This record follows a search for the pressure that brings the minimum direct gap of Al2Ga6Te3Se3S2 (Pm) to 0.63 eV, within 0.01 eV. All runs used PBE+D3 in CP2K. The crystal structures were relaxed beforehand with a different method, r2SCAN+D3(BJ). Keep in mind that runs exist for 0, 1.5, 3, 4.5 and 6 GPa only.

Starting at 0 GPa, we obtain 0.89 eV.
The first run was made at an extreme setting, and the result was above the target. Only one side of the range is left to try. With 3 GPa the value is 0.77 eV.
Drawing a straight line through the last two results, we expect the target at about 6.5 GPa. The run at 6 GPa, the nearest setting we can use, gives 0.64 eV.
This meets the target within the tolerance. In total the search took three runs.